### Search for a given minimum direct gap among crystals of three elements

For 12 crystals of three elements, the minimum direct gap is calculated successively with PBEsol in VASP until one is found with a value of 4.415 eV, within 0.200 eV.

For each candidate the formation energy is known from prior calculations, as set out below.

```
candidate,formation energy (eV/atom)
ZnSnP2 (P-4m2),-0.18
Ga5CuTe8 (P-42m),-0.26
Si2Bi2O7 (Fd-3m),-1.99
Hf3SnSe8 (P-4),-0.75
Y2Ga5N7 (R-3m),-0.56
Ba3As2O8 (R-3m),-2.38
HfGe3O8 (Immm),-2.18
Mg2HgTe3 (I-4m2),-0.59
YGa2N3 (Immm),-0.66
Mg5SnO6 (Cm),-2.37
MgHf2O5 (Cmcm),-3.43
MgZn2O3 (I4/mmm),-1.87
```

Earlier results for crystals of three elements show that those with a higher formation energy mostly have a smaller minimum direct gap, and this tendency guides the choice of candidates.

The first candidate is ZnSnP2, and its minimum direct gap comes out at 0.548 eV.

The value lies below the target. The next candidate is therefore Ba3As2O8, with a lower formation energy of −2.38 eV/atom, and its calculation yields 4.483 eV.

The value lies within the tolerance of the target, and the crystal sought has been identified after two runs.